The aim is to find the strain along [11-20] under uniaxial stress at which Al2GaInO6 (R3) has a volume per atom of 9.498 Å³ to within 0.006 Å³. Each run is a PET-OMAD-S+D3(BJ) calculation in UPET 0.3.1. The accessible settings are limited to -1.6, -0.8, 0, +0.8 and +1.6 %.

At +0.8 %, the first calculation yields 9.587 Å³. Because stretching a crystal usually gives it more volume, a value that is too high points to 0 % as the next setting. That run gives 9.555 Å³. A straight line through the last two runs reaches the target at about -1.43 %. The nearest available setting is -1.6 %, which gives 9.495 Å³. That matches the target of 9.498 Å³ within the tolerance, and the search stops here.